The band gap of WSe2 (P6_3/mmc) as a function of number of layers: work so far

Using rVV10 in Quantum ESPRESSO, we search for the number of layers that brings the band gap of WSe2 (P6_3/mmc) to 1.007 eV, accepting any result within 0.030 eV. The available settings are 1, 2, 3 and 4 layers, and any answer must come from this list.

The search begins at 3 layers, with a result of 1.085 eV.

Too high, and with one run we do not know in which direction to change the setting. The second run, at 4 layers, gives 1.016 eV.

That result falls inside the tolerance, and the search ends after two runs.